Selecting among crystals of two elements by band gap

We screened 9 crystals of two elements for a band gap of 1.911 eV, within 0.100 eV, by calculating one candidate at a time with WC in ABINIT. The calculations were carried out on structures relaxed with rev-vdW-DF2.

For all candidates, the mean atomic mass was available beforehand and is listed below.

```
candidate	structure	mean atomic mass (u)
ClF3	Cmc2_1	23
IF3	Cmc2_1	46
BrF3	Cmc2_1	34
CuO	wurtzite	40
CuO	rock salt	40
BN	P-6m2	12
CuO	P4/nmm	40
SnSe	rock salt	99
BN	P6_3/mmc	12
```

Among crystals of two elements, a higher mean atomic mass had mostly gone with a smaller band gap in earlier results, and this was used to select the next candidate.

The search started with ClF3 and obtained 2.534 eV.

The result exceeded the target, so a candidate with a higher mean atomic mass was calculated next. For BrF3, with 34 u, the result was 1.943 eV.

The calculation for BrF3 gave 1.943 eV, which met the target of 1.911 eV. In total, two runs were needed.